Here's the question. At what biaxial strain in the (111) plane does the volume per atom of ScS (rock salt) reach 17.51 Å³, within 0.04 Å³? We answer it with PBEsol calculations in GPAW. We can't pick any setting we like. We can run at 0, +1.5, +3 and +4.5 %, and only there.

Let's begin at 0 %. We get 17.04 Å³. The last value was too low. We know stretching a crystal usually gives it more volume. That tells us the side to search. +3 % is next, and it gives 17.51 Å³. This one is within the tolerance. So we are finished. It took two runs.